The aim here is to find the biaxial strain in the (0001) plane at which ZnTe (wurtzite) has a band gap of 1.222 eV, to within 0.010 eV. The runs were done with PBEsol in Quantum ESPRESSO. Bear in mind that we can only look at -1.5, 0, +1.5 and +3 %, since those are the settings for which runs can be done here.

Starting from -1.5 %, the first result is 1.294 eV. The first run sat at one end of the available settings and its value came out too high. That leaves only the settings on one side, so the next run uses +1.5 %, which gives 1.223 eV. This is within the tolerance of the target, so the search stops here after two runs.